The task was to find a crystal with a formation energy of -3.0821 eV/atom, within 0.1000 eV/atom, among 15 crystals that contain lanthanum. Calculations used PBEsol in Quantum ESPRESSO, one crystal after another.

Earlier calculations gave the volume per atom of each candidate. The table lists them.

```
candidate            volume per atom (Å³)
Ca2LaPC (P4mm)                       24.5
KLaHfTiO6 (Pmm2)                     12.9
La3Al2FeO9 (P4/mmm)                  10.8
RbLaSe2 (R-3m)                       33.0
LaAlCu2O4 (C2/m)                     13.7
La2VCrO6 (R-3)                       11.6
La2Nb2O9 (C2/m)                      14.6
SrLaAlO4 (I4mm)                      12.5
LaGaSb2 (C222_1)                     26.8
La2ZrCoO6 (P4/mmm)                   12.5
Li2LaYCu4P4 (P-3m1)                  15.0
KLaC2O6 (Pmn2_1)                     13.5
LaRu2P2 (I4/mmm)                     17.1
La2TiZnO6 (Fm-3m)                    12.0
La2Zn6Ge2Sn (Amm2)                   19.5
```

The choice followed earlier results for crystals that contain lanthanum. In these, the formation energy was mostly higher where the volume per atom was larger.

We started with LaAlCu2O4. It gave -2.0354 eV/atom. This was too high. We picked La3Al2FeO9, with a smaller volume per atom of 10.8 Å³. The result was -3.0920 eV/atom. This was the crystal we were looking for. The search stopped.